Suppose we need the band gap of MnH2O2 (single layer) to be 0.87 eV, to within 0.01 eV. At which biaxial strain in its plane does that happen? Calculations with PW91 in SIESTA can tell us. Keep in mind that runs can only be done at the following settings: -1, 0, +1 and +2 %.

At +2 %, the first run comes out at 1.00 eV. Because we started at an extreme setting and the result was too high, there is only one direction left to go. Next comes +1 %, which gives 0.96 eV. Using a straight line through the two latest results, the estimate is about -1.2 %. The closest setting we can use is -1 %, and it yields 0.87 eV. This result is close enough to the target of 0.87 eV, and the search stops here after three runs.